**InN (wurtzite): elastic constant C33 as controlled by pressure**

Target: an elastic constant C33 of 233.75 GPa ± 1.00 GPa for InN (wurtzite). The setting varied is pressure, and each run is a PBEsol calculation in Quantum ESPRESSO 7.5. The available settings are limited to 0, 1.5, 3 and 6 GPa.

The first run, at 1.5 GPa, gives 228.67 GPa. As the result falls short of the target and one run cannot indicate the way to go, a further calculation is done at 3 GPa, with a result of 234.08 GPa. The result falls within the tolerance, which completes the search.